The question addressed here is which of 17 crystals of space group P4/mmm has a density of 6.349 g/cm³, within 0.300 g/cm³. The density is calculated with MACE-MPA-0 in MACE, one candidate at a time.

The known mean atomic masses of the candidates are listed in the table below.

| candidate | mean atomic mass (u) |
|---|---|
| NaLi2TlTe3 | 89.15 |
| BaPbO2 | 94.13 |
| Sr2ZrTiO6 | 41.03 |
| InNiCuAg | 86.23 |
| CsLiZnF4 | 40.17 |
| LiAu2N | 103.72 |
| LuMnHg2 | 157.77 |
| AlIrBi2O6 | 73.32 |
| HfNbSn2O6 | 60.48 |
| Al3FeCo4 | 46.57 |
| Cd2TeS | 96.12 |
| HfTaN2 | 96.86 |
| InCuPd2 | 97.80 |
| SrFe2SnO6 | 41.40 |
| TiTaCo2 | 86.67 |
| CsHf2InO6 | 70.07 |
| InPbO2 | 88.50 |

The choice is guided by earlier results for crystals of space group P4/mmm, in which those with a higher mean atomic mass mostly also have a higher density.

A first calculation for InCuPd2 yields 10.297 g/cm³. As the value exceeds the target, the next candidate is chosen with a lower mean atomic mass. This is HfNbSn2O6 (60.48 u), which yields 7.157 g/cm³. A straight line through the last two results puts the target at a mean atomic mass of about 50.88 u. Of those left, Al3FeCo4 comes nearest (46.57 u), and it gives 6.633 g/cm³. This crystal is therefore the one sought, and the search ends.